Among 9 crystals that contain aluminium, a crystal with a Fermi velocity of 3.54 ×10⁵ m/s, to within 0.07 ×10⁵ m/s, was sought. Candidates were calculated one after another with MS-B86bl, using VASP.

The candidates are listed below together with their mean atomic mass, which was known in advance.

| candidate | mean atomic mass (u) |
|---|---|
| Hf2AlN (R-3m) | 99.5 |
| TaAlCoIr (P4mm) | 114.8 |
| Zr2AlN (R-3m) | 55.9 |
| TiAlNiCu (F-43m) | 49.3 |
| AlCoNiIr (Pmmm) | 84.2 |
| Ti2AlN (R-3m) | 34.2 |
| AlFeNiIr (Pmmm) | 83.4 |
| TiAlCuRh (F-43m) | 60.3 |
| Nb2AlN (R-3m) | 56.7 |

The choice of candidates was guided by earlier results for crystals that contain aluminium, in which the Fermi velocity was mostly higher where the mean atomic mass was higher.

1. TaAlCoIr was calculated first, and its Fermi velocity was found to be 4.92 ×10⁵ m/s.
2. Being too high, the result led to the choice of AlFeNiIr, a crystal with a lower mean atomic mass of 83.4 u, which yielded 3.57 ×10⁵ m/s.

The crystal was therefore the one sought, and the search concluded.